### The transverse strain of Ca3Pb (Cu3Au type) as a function of strain along [001] under uniaxial stress

The question for Ca3Pb (Cu3Au type) is at which strain along [001] under uniaxial stress its transverse strain reaches -0.26 %, within 0.03 %. We answer it with PET-OMAD-S calculations in UPET 0.3.1. We cannot choose the setting freely, because runs are possible only at -1.6, -0.8, +0.8 and +1.6 %.

At -1.6 %, the starting point, the result is 0.36 %. As a crystal that is stretched in one direction usually shrinks across it, and the present value is too high, the search moves towards -0.8 %. With this setting we obtain 0.17 %. Drawing a straight line through the last two results, we expect the target near +1.01 %. We run the closest available setting, +0.8 %, and obtain -0.17 %. We continue in the same direction to +1.6 %, since the last step did not go far enough, and obtain -0.32 %. The search therefore ends without a setting that reaches the target within the tolerance. The results for +0.8 % and +1.6 %, which sit next to each other in the range, bracket the target of -0.26 %, but both lie outside the tolerance. The best we can report is +1.6 %, with -0.32 %, and a linear interpolation places the target at roughly +1.28 %.

All of the runs discussed so far are collected in the following table in the order they were carried out.

| strain (%) | transverse strain (%) |
|---|---|
| -1.6 | 0.36 |
| -0.8 | 0.17 |
| 0.8 | -0.17 |
| 1.6 | -0.32 |